Here the question is at which pressure the band gap of CaSe (rock salt) comes to 2.88 eV (within 0.01 eV). Calculations with HSE06 in VASP provide the answer. The geometries used throughout were relaxed beforehand with PBEsol, a different method from the one used for the properties. Runs are available at 0, 1, 2 and 4 GPa and at no other settings.

The first run, at 0 GPa, gives 2.94 eV. Because the first run was already at a limit of the range and came out too high, the remaining choices all fall on one side. 2 GPa was next in line and produced 2.83 eV. A straight line through the last two runs reaches the target at about 1.1 GPa. The nearest available setting is 1 GPa, which gives 2.88 eV. This is close enough to 2.88 eV to satisfy the tolerance, and the search stops at this point.